For LaAuBiSb (Pmm2), we want to find the strain along [001] under uniaxial stress at which the volume per atom comes to 27.264 Å³, within 0.010 Å³. We answer this with calculations using r2SCAN in VASP. We cannot choose any setting we like here. The only ones we can run are -3, -2, -1 and 0 %.

The first run, at -2 %, gives 27.206 Å³.

The value so far is too low. We know that stretching a crystal usually gives it more volume, so the next setting should lie on the side this points to. We try -1 %, which gives 27.262 Å³.

This is within the tolerance, so we stop. In total the search needed two runs.